Finding the biaxial strain in the (010) plane that gives NbRuO4 (Cmmm) the wanted volume per atom

Goal: the biaxial strain in the (010) plane that brings the volume per atom of NbRuO4 (Cmmm) to 10.51 Å³, within 0.05 Å³. Each run is a calculation with PBEsol in VASP. For reference, the settings that can be run are -3, -1.5, 0, +1.5 and +3 %. Values in between cannot be computed directly.

First run: at 0 %, the value is 11.03 Å³. The value so far is too high. Since stretching a crystal usually gives it more volume, the next run moves to −3 %, which gives 10.54 Å³. That is close enough to the target of 10.51 Å³, and the search stops after two runs.